The question is at which strain along [110] under uniaxial stress the mean nearest-neighbour distance of MgIn4CdO8 (F-43m) reaches 2.156 Å, within 0.001 Å. It is answered by SevenNet-0 calculations in SevenNet 0.13.0. Runs may be carried out at -3, -2, -1 and 0 %, and at no other settings.

A starting run at 0 % yields 2.160 Å. It is known that stretching a crystal usually moves its atoms apart. With the current value too high, the search was therefore moved to -1 %, which gave 2.156 Å. The target of 2.156 Å is reached within the tolerance. No further settings were tried.